This example asks at which biaxial strain in the (0001) plane the Fermi velocity of AlCu (R-3m) equals 8.325 ×10⁵ m/s, to within 0.040 ×10⁵ m/s. We answer it by calculations in Quantum ESPRESSO with PBE. The crystal structures were relaxed beforehand with PBEsol, a different method from the one used for these values. Calculations are available only at the following settings: -3, -2, -1 and 0 %.

A first run at 0 % yields 9.242 ×10⁵ m/s.
Since the first run already sat at one end of the range of settings and its value was too high, the remaining candidates all lie on one side of it. Of these, -1 % comes next, and it gives 9.011 ×10⁵ m/s.
The last step went the right way but not far enough, so the next run is at -2 %, further on. It gives 8.735 ×10⁵ m/s.
A linear estimate from the last two runs puts the target at about -3.5 %. The nearest setting we can use is -3 %, and it gives 8.347 ×10⁵ m/s.
That is close enough to 8.325 ×10⁵ m/s, and the search stops after four runs.